# Share of N replaced by C as a handle on the lattice parameter a of ScIn3N4 (Pm-3m)

Here's a search for the share of N replaced by C at which ScIn3N4 (Pm-3m) has a lattice parameter a of 4.6123 Å (tolerance 0.0020 Å). All runs are PBEsol, done in VASP 6.6.1. The calculations can only be done at 0, 6.25, 12.5 and 25 %. Any answer has to come from that set.

First run: 25 %, giving 4.6440 Å. Since the first run used an extreme setting and its value was too high, the search can only move one way from there. The next run, with 12.5 %, gave 4.6300 Å. That moved the right way but not far enough, so the next run is further on, at 0 %. It gives 4.6131 Å. That sits within the tolerance of the target, so no further runs are needed. Total: three runs.